**Biaxial strain in the (111) plane as a control on the mean nearest-neighbour distance of ZnO (zinc blende)**

Using PET-MAD-S 1.6 in UPET, we look for the biaxial strain in the (111) plane that brings the mean nearest-neighbour distance of ZnO (zinc blende) to 1.973 Å, allowing a tolerance of 0.001 Å. Calculations are available only at the following settings: -2, -1, 0, +1 and +2 %.

The search opens with a run at 0 %, which gives 1.971 Å. The current value is too low, and the physics offers a clear guide here: stretching a crystal usually moves its atoms apart. Following this, the search turns to +2 %, where the value is 1.982 Å. With the target between the values at 0 % and +2 %, a run at the intermediate setting +1 % follows. It yields 1.977 Å. Between the adjacent settings 0 % and +1 %, the results enclose the target of 1.973 Å, but each lies outside the tolerance, so no setting qualifies. The closest result, 1.971 Å, comes from 0 %. A linear estimate puts the crossing at about +0.3 %.

The table below lists every run described above, in the order in which it was carried out.

| strain (%) | mean nearest-neighbour distance (Å) |
|---|---|
| 0 | 1.971 |
| 2 | 1.982 |
| 1 | 1.977 |